# Finding the strain along [010] under uniaxial stress that gives Li2HgGeO4 (C222_1) the wanted density

I am searching for the strain along [010] under uniaxial stress that brings the density of Li2HgGeO4 (C222_1) to 5.666 g/cm³, within 0.006 g/cm³. Each run is a SevenNet-0+D3(BJ) calculation in SevenNet. My runs have to be done at one of -1.5, 0, +1.5 and +3 %.

First setting tried: 0 %. Result: 5.704 g/cm³. Result is too high. From physics, stretching a crystal usually lowers its density. Next I ran +3 %, and it gave 5.649 g/cm³.

The linear estimate from the last two runs is about +2.1 %. I used +1.5 %, the closest setting, and got 5.678 g/cm³. End of search, no setting found. The results for the neighbouring settings +1.5 % and +3 % bracket 5.666 g/cm³, yet both miss the tolerance. Best is +1.5 %, giving 5.678 g/cm³. By linear interpolation the target would sit near +2.1 %.